## Band gap of PbO (single layer) as a function of biaxial strain in its plane

Goal: find the biaxial strain in its plane at which PbO (single layer) has a band gap of 2.506 eV, within 0.010 eV. We use AM05 calculations in SIESTA. The data set covers -0.5, 0, +0.5 and +1 % and no other settings.

At 0 %, the first run gives 2.534 eV. The result is above the target. A second run at −0.5 % shows the direction. It gives 2.604 eV. This moved away from the target. So we go the other way, to +1 %. The result is 2.410 eV. The runs at 0 % and +1 % are on either side of the target. A run at +0.5 % in between gives 2.470 eV. The results for 0 % and +0.5 % lie on either side of 2.506 eV. No setting lies between them. Neither result is within the tolerance. The best one is 0 %, which gives 2.534 eV. A straight line gives about +0.22 % for the target.